Exercise: find the pressure for which the density of Si2GeSn (P3m1) equals 4.61 g/cm³ to within 0.01 g/cm³. We use LDA+SOC, as implemented in the unnamed plane-wave code. Runs are possible only at the settings 0, 1, 2 and 4 GPa.

A first calculation at 0 GPa yields 4.38 g/cm³. We have a value that is too low. It is known that pressure raises the density. That points the search toward 2 GPa. With 2 GPa we obtain 4.50 g/cm³. The linear estimate is 3.8 GPa. Of the available settings, 4 GPa is nearest. It yields 4.61 g/cm³. That is close enough to 4.61 g/cm³. No further run is needed.